# Searching crystals that contain lutetium for a given maximum zone-centre phonon frequency without LO shift

So we have 17 crystals that contain lutetium to pick from. Target maximum zone-centre phonon frequency without LO shift: 197.7 cm⁻¹, tolerance 30.0 cm⁻¹. Calculations are PBEsol in VASP, one crystal at a time.

Here is what earlier calculations give for the bulk modulus of each candidate.

```
candidate                  bulk modulus (GPa)
NaLu2CuO4 (I-4m2)                      131.89
LuGaO3 (cubic perovskite)              203.78
LuYAl2O6 (P-3m1)                       191.38
LuYMgOs (F-43m)                         95.92
Lu3InP (Pm-3m)                          72.14
LuRu (CsCl type)                       140.54
Na3LuCdSe4 (P-43m)                      39.31
LaLuSc2O6 (R3)                         152.68
LuTlCu2 (Heusler)                      100.07
LuZnAgP2 (P3m1)                         98.28
LuScO3 (P3m1)                          171.22
LuScAl2O6 (Fm-3m)                      220.46
LuYZnOs (F-43m)                        113.14
LuAlIn2 (P4/mmm)                        69.50
Lu4O (Pm-3m)                            73.58
LuScSi2O7 (C2)                         160.21
LuNi2Ge2 (I4/mmm)                      135.31
```

In crystals that contain lutetium, earlier results link the two. A higher bulk modulus mostly means a higher maximum zone-centre phonon frequency without LO shift. We let that steer the choice. For LuScO3, the maximum zone-centre phonon frequency without LO shift is 549.6 cm⁻¹. That's our starting point. Too high. So next we want a lower bulk modulus. That's LuYZnOs, at 113.14 GPa. It gives 185.8 cm⁻¹. That is close enough to 197.7 cm⁻¹. We are done after two runs.